To find the biaxial strain in the (0001) plane at which MnCoGe (P6_3/mmc) attains a mean nearest-neighbour distance of 2.4430 Å, within 0.0010 Å, we performed a series of PBE calculations with VASP 6.6.1. Since runs are possible only at 0, +0.8, +1.6 and +2.4 %, the answer is restricted to these values.

Starting at 0 %, we obtain 2.4245 Å.

It is known that stretching a crystal usually moves its atoms apart. As the current result was too low, this pointed to +1.6 % as the next setting, and the run there gave 2.4427 Å. The result is thus within the tolerance, and the search concluded after two runs in total.